Using PW91 in VASP, runs at several settings of the pressure are made until the mean nearest-neighbour distance of SrHfCu2Sb4 (P4mm) lies within 0.0040 Å of 2.8824 Å. The available settings are limited to 0, 2, 4 and 6 GPa.

The search begins at 0 GPa, with a result of 2.8923 Å. It is known that pressure usually brings the atoms closer together. With the value so far too high, the search moves to 2 GPa, which yields 2.8714 Å. The results for 0 GPa and 2 GPa, two neighbouring settings, lie on either side of 2.8824 Å and both miss the tolerance. The best available setting is 0 GPa, giving 2.8923 Å. By linear interpolation, the target corresponds to approximately 0.9 GPa.